This entry tracks the search for the biaxial strain in the (0001) plane that brings the volume per atom of Si3Ge3N8 (P-6) to 11.37 Å³, within 0.02 Å³, using PBEsol calculations in GPAW. We only have calculations at -2.25, -1.5, -0.75 and 0 %, so those are the settings to choose from.

A first calculation at 0 % comes out at 11.50 Å³. The value so far is too high. Since stretching a crystal usually gives it more volume, the next setting to try is −1.5 %, which gives 11.24 Å³. Going by a straight line through the last two runs, the target should be at about −0.75 %. Running at the nearest setting, −0.75 %, gives 11.37 Å³. That counts as a match for the target, and the search ends here after three runs.